We search 14 crystals that contain scandium for a maximum zone-centre phonon frequency without LO shift of 731.93 cm⁻¹, allowing 20.00 cm⁻¹. The candidates are calculated one after another with PBE, using VASP 6.6.1. The table below lists the mean nearest-neighbour distance of every candidate, taken from earlier calculations.

```
candidate	structure	mean nearest-neighbour distance (Å)
Sc3Al2N5	I4/mmm	2.12
CuScO2	R-3m	1.92
Sc2Si2O7	C2/m	1.72
ScAgPBr	R3m	2.62
Sc5In3N8	Pmm2	2.26
Sc3InN4	P4/mmm	2.25
LaScAl2O6	R32	1.98
ScIn3	Cu3Au type	3.21
Sc3HfN4	Pm-3m	2.26
ScAlInN3	P3m1	2.19
YSc3GaN5	R3m	2.26
ScGe4Sn3	Pm-3m	2.88
Sc2AlInN4	P3m1	2.04
Sc2GaPt	Heusler	2.89
```

The choice is guided by earlier results for crystals that contain scandium, in which a larger mean nearest-neighbour distance mostly comes with a lower maximum zone-centre phonon frequency without LO shift. The search starts with Sc2GaPt, which gives 219.74 cm⁻¹. Since the value is too low, we choose Sc2AlInN4, whose mean nearest-neighbour distance is smaller, at 2.04 Å. Its result is 710.59 cm⁻¹. From a straight line through the two latest results, we expect the target near a mean nearest-neighbour distance of 2.00 Å. The nearest remaining candidate is LaScAl2O6, with 1.98 Å, which gives 734.46 cm⁻¹. No further crystals need to be checked, since this one is within the tolerance of the target.